Using the unnamed code and HSE06, we look for the strain along [110] under uniaxial stress at which the calculated uniaxial stress of BeO (P4_2/mnm) equals −3.669 GPa, allowing a deviation of 0.700 GPa. Only -2, -1, +1 and +2 % are available as settings for the runs, and any answer must be chosen from among them.

A first run at +1 % gives a value of 3.605 GPa. Since the value is too high and more stretching needs more tensile stress, there is no need to test settings on the other side. The next run, at −1 %, produces −3.649 GPa. This result is within the tolerance, which completes the search.